**Choosing the strain along [001] under uniaxial stress that gives ZnSe (zinc blende) a wanted mean nearest-neighbour distance**

The question is at which strain along [001] under uniaxial stress the mean nearest-neighbour distance of ZnSe (zinc blende) reaches 2.4511 Å, within 0.0004 Å. Calculations with rSCAN in GPAW 26.7.0 answer it. The available settings are limited to -2, -1, 0, +1 and +2 %.

We begin with a run at 0 %. This gives 2.4489 Å.

At this point the value is too low. The relevant fact is that stretching a crystal usually moves its atoms apart. This points to +2 % as the next setting. The run gives 2.4537 Å.

A straight line through the last two runs reaches the target at about +0.9 %. The nearest available setting is +1 %. It gives 2.4512 Å.

This is within the tolerance of the target. The search stops here.